Goal: a lattice parameter c of 13.47 Å (within 0.04 Å) for Bi2S2O (P4/nmm), to be reached by adjusting the pressure. All runs used r2SCAN+D3(BJ) in VASP. The runs were limited to 0, 2, 4 and 8 GPa. No other settings were possible.

First run at 2 GPa: 13.67 Å.

Since the value was too high and pressure usually shortens the lattice parameters, the setting was moved to 4 GPa. That run gave 13.47 Å.

At 4 GPa the value was 13.47 Å, close enough to 13.47 Å. The search ended after two runs.